The question was at which strain along [110] under uniaxial stress the mean nearest-neighbour distance of Si (I4_1/amd) reached 2.45 Å, within 0.01 Å. We answered it with r2SCAN calculations in VASP 6.6.1. We could run the calculations at -2.4, -1.2, 0, +1.2 and +2.4 % and at no other settings.

The search began at 0 %, which gave 2.48 Å. Stretching a crystal usually moves its atoms apart. The value so far was too high, so this fixed the side to search. We ran −1.2 % and obtained 2.47 Å.

We drew a straight line through the last two results. It hit the target near −3.6 %. We ran the closest setting, −2.4 %, and got 2.45 Å. This lay within the tolerance of the target, so we stopped.

The table below lists all runs in the order they were made.

| strain (%) | mean nearest-neighbour distance (Å) |
|---|---|
| 0 | 2.48 |
| −1.2 | 2.47 |
| −2.4 | 2.45 |